Finding the biaxial strain in the (001) plane that gives SiO2 (C222_1) a set minimum direct gap

We want the biaxial strain in the (001) plane at which the minimum direct gap of SiO2 (C222_1) reaches 5.573 eV, within 0.006 eV. PBEsol calculations in Quantum ESPRESSO answer this. We restrict the search to the settings we can compute, which are -2, -1, 0, +1 and +2 %.

At 0 % the calculation gives 5.630 eV. The result lies too high. A single run cannot show the trend. We test -1 % and get 5.661 eV. Fit a straight line to the last two points. It predicts the target at about +1.8 %. At +2 %, the nearest setting, we obtain 5.571 eV. This lies within the tolerance of the target, so the search ends.